This section locates the strain along [010] under uniaxial stress at which the calculated density of Nb2PtIrMo4 (Pm) equals 12.126 g/cm³, within 0.010 g/cm³. All runs use PW91 in SIESTA 5.4.2. The accessible settings are restricted to -1.6, -0.8, 0, +0.8 and +1.6 %.

At 0 %, the initial calculation yields 12.220 g/cm³. +1.6 % is chosen next because the value is too high and stretching a crystal usually lowers its density. This run gives 12.121 g/cm³. No further adjustment is required, as this result meets the tolerance.